## Search over biaxial strain in the (11-20) plane for the target density of TiCoSi (P-62m)

The question is which biaxial strain in the (11-20) plane gives TiCoSi (P-62m) a density of 5.877 g/cm³, within 0.020 g/cm³. It was answered by calculations with PET-OMat-S in UPET. Bear in mind that we can only look at -3.6, -2.4, -1.2 and 0 %, since those are the settings for which runs can be done here.

Starting from 0 %, the first result is 5.755 g/cm³.

The value so far is too low. Since stretching a crystal usually lowers its density, the next setting to try is -1.2 %, which gives 5.836 g/cm³.

The change went the right way but too little. Pushing on to -3.6 % gives 5.989 g/cm³.

From the last two runs, a linear estimate places the target at about -1.8 %. At -2.4 %, the closest available setting, the result is 5.916 g/cm³.

No setting reaches the target within the tolerance. The target of 5.877 g/cm³ lies between the results for -2.4 % and -1.2 %, which are neighbours, but neither is close enough. The nearer one is -2.4 %, with 5.916 g/cm³. A straight line between the two results would hit the target at about -1.8 %.